Here's a search for the shear strain between [1-100] and [0001] at which ZnS (wurtzite) has a band gap of 2.113 eV (tolerance 0.009 eV). All runs are PBEsol, done in the unnamed code. Runs are limited to 0, +2.25, +4.5 and +6.75 %, and no other settings are available.

Starting at +2.25 %, the result is 2.132 eV. The value is above the target, but a single run doesn't show the direction. A second run at 0 % gives 2.155 eV. A straight line through the last two runs hits the target at about +4.1 %. The nearest setting available is +4.5 %, which gives 2.086 eV. That's where the search stops, with no setting inside the tolerance. The target, 2.113 eV, lies between what +2.25 % and +4.5 % give, and those two are neighbours. +2.25 % is the closer of the pair at 2.132 eV, and linear interpolation puts the crossing near +3.2 %.